Mean nearest-neighbour distance of crystals of space group Pm-3: selection of a candidate

The aim is to find which of 9 crystals of space group Pm-3 has a mean nearest-neighbour distance of 2.6018 Å, within 0.0200 Å. The mean nearest-neighbour distance is calculated for one candidate at a time with LAK in VASP.

The following table gives the known mean atomic mass of every candidate.

| candidate | mean atomic mass (u) |
|---|---|
| Ta7Ir | 182.4 |
| Ti7Ir | 65.9 |
| V6GaSi | 50.4 |
| Cr6HgGe | 73.1 |
| IrW7 | 184.9 |
| Nb6AlSn | 87.9 |
| V6SiGe | 50.8 |
| Cr6CdGe | 62.1 |
| IrMo7 | 108.0 |

For crystals of space group Pm-3, earlier results indicate that the mean nearest-neighbour distance is mostly larger when the mean atomic mass is higher. This rule guided the next choice.

Starting with Cr6CdGe, the calculated mean nearest-neighbour distance is 2.2211 Å. The value is below the target, and Ta7Ir, with a higher mean atomic mass of 182.4 u, is tried next. It gives 2.6989 Å. Since the value is too high, the next candidate should have a lower mean atomic mass. IrMo7 (108.0 u) is chosen and gives 2.5906 Å. The search ends here, as this crystal fits the target. In total, three runs were made.